### Selection of a crystal by change in volume per atom from point defects in crystals that contain scandium

Target: a change in volume per atom of 1.16 %, within 0.20 %, among 12 point defects in crystals that contain scandium. Each candidate is calculated in turn with PBE in GPAW.

Each candidate's distance to the site's neighbours, as obtained in earlier calculations, is given in the table.

| candidate | crystal structure | defect | mean distance to neighbours (Å) |
|---|---|---|---|
| LiSc2Ga2 | P4/mbm | Hf-doped, cell of 30 atoms | 3.198 |
| Sc2PBr3 | P4/mmm | Se-doped, cell of 24 atoms | 2.848 |
| ScAl3N4 | Cm | Hf-doped, cell of 32 atoms | 2.076 |
| CuScO2 | P6_3/mmc | 25% P | 2.151 |
| ScAl2P3 | P-6m2 | Se-doped, cell of 24 atoms | 2.659 |
| ScInCu2O4 | P-3m1 | 12.5% Zn | 1.918 |
| ScAlGa2N4 | P-42m | Sn-doped, cell of 32 atoms | 2.118 |
| Sc2MnSe4 | I4_1/amd | Sb-doped, cell of 28 atoms | 2.734 |
| ScSnSe2I | I-4m2 | In-doped, cell of 25 atoms | 3.073 |
| ScNbB4 | Pmmm | S-doped, cell of 24 atoms | 1.983 |
| ScAg2 | I4/mmm | 20% Hf | 2.925 |
| YScInN3 | Imm2 | Sn-doped, cell of 30 atoms | 2.314 |

Among point defects in crystals that contain scandium, a larger distance to the site's neighbours has mostly gone with a smaller change in volume per atom in earlier results. The search uses this as a guide.

We start with Sb-doped Sc2MnSe4, which gives 2.58 %.

Too high, so we move to a larger distance to the site's neighbours: Se-doped Sc2PBr3, with 2.848 Å, gives 1.13 %.

The result meets the target of 1.16 % within tolerance, and the search ends with this crystal after two runs.